For Si2Ge3Sn (I-4m2), the aim is to find the biaxial strain in the (001) plane at which the maximum zone-centre phonon frequency without LO shift comes to 336 cm⁻¹ within 1 cm⁻¹. Calculations with GFN1-xTB, carried out in tblite, settle the matter. Only the settings -1.5, -0.75, 0, +0.75 and +1.5 % are open to calculation, which means that the value in question has to be located within this fixed set.

We begin at 0 %, where the calculation gives 341 cm⁻¹. The value so far lies above the target, but one run alone does not reveal the direction in which to move, so a second is made at +0.75 %, giving 336 cm⁻¹. The result falls within the tolerance of the target, and the search is complete after two runs.